The task is to find the strain along [010] under uniaxial stress for which the volume per atom of SiGe2SnO8 (Pmmm) equals 10.02 Å³, allowing 0.01 Å³. Runs are done with PBE in VASP 6.6.1. Only -2, -1, 0, +1 and +2 % can be run, and nothing else is available.

First run at 0 %: 10.04 Å³. -2 % next, because the value is too high and stretching a crystal usually gives it more volume. Result: 9.90 Å³. Since -2 % and 0 % bracket the target, tried -1 %, which lies between them. It gives 9.97 Å³. Search ended without a match. The target (10.02 Å³) falls between the results for -1 % and 0 %, which are adjacent settings, yet both are outside tolerance. 0 % comes nearest with 10.04 Å³. Linear interpolation puts the target at roughly -0.3 %.